We search 9 sheets that contain chlorine for one with an ionisation energy of 8.640 eV (to within 0.060 eV), calculating candidates one by one with r2SCAN+D3(BJ) in GPAW. For each candidate, the mean nearest-neighbour distance is already known from earlier calculations:

| candidate | form | mean nearest-neighbour distance (Å) |
|---|---|---|
| ZnCl2 | single layer | 2.45 |
| YCl3 | 2 layers | 2.64 |
| BiClO | single layer | 2.56 |
| TiCl3 | 2 layers | 2.42 |
| CaMg2Cl6 | 2 layers | 2.52 |
| AlCl3 | 2 layers | 2.32 |
| GaTeCl | 2 layers | 2.34 |
| CdCl2 | turned 180°, Cl over Cl | 2.64 |
| CuCl2 | 2 layers | 2.29 |

We are guided by a trend from earlier results for sheets that contain chlorine: a larger mean nearest-neighbour distance mostly comes with a higher ionisation energy.

BiClO comes first, and its ionisation energy is 7.693 eV.

The result is below the target. Next is YCl3, with a larger mean nearest-neighbour distance of 2.64 Å, giving 8.666 eV.

With this result the crystal meets the target of 8.640 eV, and we stop after two runs.